# Matching a chosen maximum zone-centre phonon frequency without LO shift within crystals that contain caesium

The question is which of 13 crystals that contain caesium has a maximum zone-centre phonon frequency without LO shift of 426 cm⁻¹, to within 20 cm⁻¹. The maximum zone-centre phonon frequency without LO shift is calculated for one candidate at a time with PET-MAD-S 1.6 in UPET.

Values of mean nearest-neighbour distance already calculated for the candidates:

| candidate | structure | mean nearest-neighbour distance (Å) |
|---|---|---|
| CsSnAs | P6_3mc | 3.023 |
| Cs2PtBr3F3 | Fmm2 | 2.465 |
| Cs2HgGeBr6 | P4/mmm | 2.988 |
| CsScCl4 | P4_2/nmc | 2.547 |
| Cs4ZnCl6 | Im-3m | 2.854 |
| CsKF2 | P4/mmm | 2.864 |
| Cs2GaTlI3F3 | R3m | 2.706 |
| Cs2SnPbCl6 | P4/mmm | 3.028 |
| CsSrBrCl2 | P4/mmm | 3.098 |
| Cs3RbF4 | Im-3m | 3.106 |
| Cs2GeSnBr2Cl4 | I4/mmm | 2.916 |
| Cs2SnF6 | Fm-3m | 2.260 |
| CsRbInCuCl6 | F-43m | 2.745 |

For crystals that contain caesium, earlier data show a lower maximum zone-centre phonon frequency without LO shift mostly accompanying a larger mean nearest-neighbour distance. That trend informs which candidate comes next.

The first candidate is Cs2GaTlI3F3, and its maximum zone-centre phonon frequency without LO shift comes out as 353 cm⁻¹. Since that is too low, Cs2PtBr3F3 is run next for its smaller mean nearest-neighbour distance (2.465 Å). It gives 538 cm⁻¹. Linear estimate from the last two results: a mean nearest-neighbour distance of about 2.611 Å. The closest remaining candidate is CsScCl4, at 2.547 Å, which gives 427 cm⁻¹. That is the one. Three runs in all.